### Crystals that contain aluminium with a desired shear modulus

Among 12 crystals that contain aluminium, we seek one with a shear modulus of 134.68 GPa ± 4.00 GPa, computing candidates in turn with PET-OMAD-S+D3(BJ) using UPET 0.3.1. The formation energy of each candidate is known from earlier calculations, as listed below.

| candidate | formation energy (eV/atom) |
|---|---|
| AlGa2In3As6 (P-4m2) | -0.196 |
| Al3GaTe2SeS (P3m1) | -0.442 |
| Sc2AlInN4 (Cm) | -1.375 |
| AlGaIn3As5 (Cm) | -0.193 |
| Al6GaAs6P (Imm2) | -0.363 |
| AlIn2SbAs2 (Imm2) | -0.107 |
| Al5SbAs2P2 (I-4m2) | -0.330 |
| Al4InP5 (R3m) | -0.424 |
| Al2SbAs (Ima2) | -0.165 |
| Al4SbAsP2 (Cm) | -0.312 |
| Sc2Al3GaN6 (P3m1) | -1.485 |
| Al2SbAs (F-43m) | -0.161 |

For crystals that contain aluminium, earlier results link a higher formation energy mostly to a lower shear modulus. This guides the selection. The calculation begins with Al4SbAsP2 and yields 33.45 GPa. The result falls short of the target. Next is Sc2AlInN4, with a lower formation energy of -1.375 eV/atom, which yields 135.67 GPa. The search stops here: this is the crystal sought.